Reaching a target in-plane stress in ZnTe (wurtzite) by adjusting the biaxial strain in the (10-10) plane

We want to find the biaxial strain in the (10-10) plane at which ZnTe (wurtzite) has an in-plane stress of 2.181 GPa, give or take 0.200 GPa. To find it, we run r2SCAN calculations in the unnamed plane-wave code. The available settings are limited to -2.4, -1.2, +1.2 and +2.4 %.

Our first try is at +1.2 %, which gives 1.121 GPa. Our current value is too low, and more stretching needs more tensile stress. The search therefore moves to +2.4 %, which gives 2.168 GPa. This run hits the target. At +2.4 % the value is 2.168 GPa, and we needed two runs to get there.